Volume per atom of GaAl3N4 (Pm-3m) as a function of biaxial strain in the (001) plane

The question here is at which biaxial strain in the (001) plane the volume per atom of GaAl3N4 (Pm-3m) reaches 8.656 Å³, within 0.010 Å³. We answer it with calculations using MACE-MPA-0+D3(BJ) in MACE. Calculations are available only at the following settings: 0, +0.75, +1.5 and +2.25 %.

The first run, at 0 %, gives 8.505 Å³.

We know that stretching a crystal usually gives it more volume. With the value too low, the next run uses +1.5 % and gives 8.658 Å³.

With this result the target of 8.656 Å³ is met, and the search ends.

An interpolation between the runs suggests that exactly 8.656 Å³ corresponds to about +1.480 %.